Searching films that contain iodine for a target electron affinity

This search targets an electron affinity of 1.34 eV (within 0.10 eV) among 9 films that contain iodine. I calculate candidates one by one with SCAN in VASP 6.6.1. All structures were relaxed with PBEsol prior to the calculations reported here. The band gap of each candidate is known from earlier calculations and is listed in the table below.

```
candidate        crystal structure                   film  band gap (eV)
CsI(110)                 rock salt                  8.1 Å          3.949
CsI3(010)                     Pnma                  6.8 Å          2.224
LiIO3(10-10)                  P6_3                 14.0 Å          3.954
Mg2AsI(11-20)                 P3m1                  8.2 Å          1.696
Cd2P3I(001)                   C2/c                  7.4 Å          0.339
Mg3H2I2Cl2(100)                  –  7 Å, I at the surface          2.867
KIO3(010)                   P2_1/m                 12.7 Å          3.735
KI(001)                  rock salt                 14.0 Å          4.699
Na4H2ICl(11-20)                  –  7 Å, I at the surface          3.882
```

For films that contain iodine, earlier results indicate that the electron affinity is mostly smaller where the band gap is larger. This guides my choice.

LiIO3(10-10) is calculated first and gives 2.83 eV. The result exceeds the target. I therefore choose KI(001), whose band gap is larger at 4.699 eV, and obtain 1.27 eV. The value agrees with 1.34 eV within the tolerance, so this crystal is the answer to the search.